The aim is a mean nearest-neighbour distance of 2.1848 Å for MoN (P6_3/mmc), within 0.0009 Å, by changing the share of Mo replaced by W. Each setting was calculated with PET-OMat-S, using UPET. Keep in mind that we can only run the calculations at 0, 12.5, 62.5, 87.5 and 100 %, so the answer has to be one of those settings.

At 12.5 %, the starting point, the result is 2.1670 Å. That is too low, and one run alone does not tell which way to go, so the second run is at 87.5 %. It gives 2.1745 Å.

This is closer, but still short of the target. So I went on to 100 %, which gives 2.1844 Å. This result is within the tolerance, which ends the search.